Determination of the biaxial strain in the (0001) plane at which Ti (hcp) attains a target density

It was to be determined at which biaxial strain in the (0001) plane the density of Ti (hcp) comes to 4.802 g/cm³ within 0.009 g/cm³. Calculations were performed with Quantum ESPRESSO at the PBEsol level. For this search, computations are limited to the settings -1.6, -0.8, 0, +0.8 and +1.6 %.

At 0 %, a value of 4.755 g/cm³ was obtained in the first run.

A value that is too low has been obtained up to this point. Since stretching a crystal usually lowers its density, the setting -0.8 % is selected next, and the result is 4.797 g/cm³.

This lies within the tolerance, and the search is ended.